Which shear strain between [001] and [010] brings the minimum direct gap of KNbO3 (Amm2) to 5.54 eV, within 0.01 eV, was established by successive PBE0@PBE calculations with GPAW 26.7.0. The crystal structures used in these calculations had previously been relaxed with PBE. Calculations are available only at 0, +1.5, +3 and +4.5 %, so the search is confined to these settings.

A first run at 0 % produces 5.59 eV.

With the first run placed at one end of the range of settings and its result too high, the remaining candidates all lay on one side, and the following run, at +3 %, gave 5.43 eV.

Drawing a straight line through the last two points suggests a setting of about +0.9 %. The calculation at +1.5 %, the nearest possible value, gives 5.54 eV.

This is close enough to the target of 5.54 eV, and the search ended after three runs.